We looked for the thickness of a film with (110) faces that brings the density of states near the Fermi level of WSi2 (I4/mmm) to 0.487 states/eV per atom (tolerance 0.020 states/eV per atom), calculating with PBEsol in the unnamed plane-wave code. Calculations can only be run at the following settings: 6.8, 11.3, 15.9 and 20.4 Å.

We started at 6.8 Å, which gives 0.679 states/eV per atom.

Starting from an extreme setting gave a value above the target. That leaves only the settings on one side, and 11.3 Å comes next, at 0.474 states/eV per atom. That is within the tolerance of the target, so the search stops here.